Search over biaxial strain in the (001) plane for a chosen density in KLaTi2O6 (P4/mmm)

Runs with LDA in Quantum ESPRESSO 7.5 are used to locate the biaxial strain in the (001) plane at which the density of KLaTi2O6 (P4/mmm) equals 5.36 g/cm³, within 0.02 g/cm³. Available settings for the runs: -2.4, -1.2, 0, +1.2 and +2.4 %. No other values can be run.

The first calculation, at +2.4 %, yields 5.18 g/cm³. The value is too low. Stretching a crystal usually lowers its density, so the search moves to +1.2 %, which gives 5.27 g/cm³.

A straight line through the last two runs reaches the target at about 0.0 %. Nearest available setting 0 %: 5.35 g/cm³. The target was 5.36 g/cm³, and this result is within tolerance. Done.